This section determines, by PET-MAD-S 1.6 calculations in UPET, the biaxial strain in the (100) plane for which the density of Zr3Hf3TiN7 (I4mm) is 10.061 g/cm³, within 0.020 g/cm³. The admissible settings for a run are limited to -3.6, -2.4, -1.2 and 0 %.

A first calculation at 0 % gives a value of 9.749 g/cm³.

At this stage the result was too low. It is known that stretching a crystal usually lowers its density. Accordingly, the search moved to -1.2 %, where the calculated value was 9.900 g/cm³.

The straight line through the two most recent points crosses the target at about -2.5 %. A run at -2.4 %, the nearest available setting, gives 10.051 g/cm³.

This result lies within the tolerance, and the search ended.